This search looked for the thickness of a film with (11-20) faces at which Al2SbP (R3m) had a band gap of 0.749 eV, within 0.050 eV. All runs used r2SCAN in VASP. Calculations were possible only at 4.1, 8.3, 12.4 and 16.6 Å, so the search was restricted to these settings.

The first run, at 4.1 Å, gave 2.161 eV.

The first result, obtained at the end of the available range, was too high. Only one direction was left to search, and 8.3 Å was tried next. It gave 1.223 eV.

Going further in the same direction, we ran the calculation at 12.4 Å and obtained 0.890 eV.

Since the last step had not gone far enough, the next run was at 16.6 Å. The result was 0.753 eV.

The value fell within the tolerance around the target of 0.749 eV, which ended the search.